The aim was to find the share of Ga replaced by In for which the volume per atom of AlGaAsP (R3m) equals 21.587 Å³ to within 0.100 Å³. To this end, PBEsol calculations were run with ABINIT. No runs can be carried out except at 0, 33.3, 66.7 and 100 %.

The starting point was 33.3 %, for which 22.316 Å³ was found. The first value lies above the target. To establish which way to proceed, a second run was carried out at 100 %. The result was 24.095 Å³.

A straight line through the last two runs reaches the target at about 6 %. The nearest available setting, 0 %, was used next and gave 21.518 Å³. This lies within the tolerance, and the search is ended.